This search looks for the pressure at which the elastic constant C11 of MgGeO3 (R-3) hits 423.2 GPa to within 3.0 GPa, using PBEsol as implemented in VASP 6.6.1. Runs are possible only at 0, 4, 8 and 12 GPa.

At 0 GPa the result is 357.1 GPa. With the first run at an end of the range and its value too low, there is just one side left to search. Next in line is 8 GPa, giving 402.8 GPa. Fitting a straight line to the last two runs gives an estimate of about 11.6 GPa. We take 12 GPa, as close as we can get, and obtain 424.0 GPa. This is close enough to the target of 423.2 GPa, and the search stops after three runs.